Among 12 crystals of four elements, which one has a band gap of 3.80 eV (within 0.20 eV)? We compute candidates singly with MS2 in VASP 6.6.1. A relaxation with PBEsol provides the crystal structures used here. The candidates and their known mean atomic masses:

```json
[
  {"candidate": "SiGe2SnO8", "structure": "P2", "mean atomic mass (u)": 35.0},
  {"candidate": "BaTi2PbO6", "structure": "Amm2", "mean atomic mass (u)": 53.6},
  {"candidate": "CsBaInP2", "structure": "P-4m2", "mean atomic mass (u)": 89.4},
  {"candidate": "Fe9CoPdPt", "structure": "Pm", "mean atomic mass (u)": 71.9},
  {"candidate": "NbPb2BiO6", "structure": "Pmm2", "mean atomic mass (u)": 81.2},
  {"candidate": "BaAlSiH", "structure": "P3m1", "mean atomic mass (u)": 48.4},
  {"candidate": "HfNi2PdGe2", "structure": "P4mm", "mean atomic mass (u)": 91.3},
  {"candidate": "Sr2NbBiO6", "structure": "Pmm2", "mean atomic mass (u)": 57.3},
  {"candidate": "MgHgTeSe", "structure": "P3m1", "mean atomic mass (u)": 107.9},
  {"candidate": "Sr3NbGaO7", "structure": "I4mm", "mean atomic mass (u)": 44.8},
  {"candidate": "TiSi2SnO8", "structure": "P3", "mean atomic mass (u)": 29.2},
  {"candidate": "Mg2ZrTiO6", "structure": "R3", "mean atomic mass (u)": 28.4}
]
```

For crystals of four elements, earlier results link a higher mean atomic mass mostly to a smaller band gap. We pick candidates with this in mind. The first candidate is Fe9CoPdPt, and its band gap comes out as 0.00 eV. The value lies below the target, so the next candidate has a lower mean atomic mass: Mg2ZrTiO6 at 28.4 u, giving 4.25 eV. Fitting a straight line to the last two results places the target at a mean atomic mass of about 33.0 u. SiGe2SnO8, at 35.0 u, is the closest of those left, and its result is 2.54 eV. A straight line through the last two results places the target at a mean atomic mass of about 30.1 u. Among the remaining candidates, TiSi2SnO8 comes nearest, with 29.2 u, and gives 3.85 eV. The result satisfies the target 3.80 eV, so the search ends here. It takes four runs.